Among 8 films with (001) faces, which reaches an ionisation energy of 5.263 eV to within 0.090 eV? VASP 6.6.1 calculations with revTPSS, one candidate at a time, will tell. Relaxation of the structures had been done earlier, with r2SCAN. Table: band gap of each candidate, from earlier calculations.

| candidate | crystal structure | film | band gap (eV) |
|---|---|---|---|
| SrS(001) | rock salt | 17.9 Å | 2.5 |
| CsAgCl2(001) | Cmcm | 11.1 Å | 2.9 |
| CsClO4(001) | F-43m | 12.1 Å | 6.0 |
| PtSbAs(001) | P2_13 | 6.2 Å | 0.3 |
| Al2O3(001) | C2/m | 10.9 Å | 3.0 |
| NaIO4(001) | I4_1/a | 5.9 Å | 2.8 |
| PbF2(001) | Pnma | 11.5 Å | 4.4 |
| SiGeO4(001) | P-42_1m | 16.8 Å | 1.3 |

Guide for the choice: in earlier results for films with (001) faces, the ionisation energy was mostly higher where the band gap was larger.

The first candidate is NaIO4(001), with an ionisation energy of 8.290 eV. Since that is too high, PtSbAs(001), with a smaller band gap of 0.3 eV, is next. Result: 4.851 eV. Since that is too low, SiGeO4(001), with a larger band gap of 1.3 eV, is next. Result: 6.278 eV. The search for the target of 5.263 eV ends without a result. Based on the results and the guiding rule, the band gap should be between 0.3 eV and 1.3 eV. None of the untried candidates has a value there. The best result was 4.851 eV, for PtSbAs(001).